Mean nearest-neighbour distance of HfTiW2O8 (Pmmm) as a function of biaxial strain in the (010) plane

The question is which biaxial strain in the (010) plane brings the mean nearest-neighbour distance of HfTiW2O8 (Pmmm) to 1.977 Å, within 0.001 Å. It is answered by r2SCAN calculations carried out with VASP. Runs are available at -2.4, -1.6, -0.8 and 0 % and at no intermediate or further settings.

A first run at 0 % results in 2.003 Å. The result so far is too high. Since stretching a crystal usually moves its atoms apart, the next run used -0.8 %, which gave 1.997 Å. Continuing in the same direction to -2.4 % gives 1.977 Å, as the previous step was too short. This meets the target within the tolerance. The search stops here, with three runs made in total.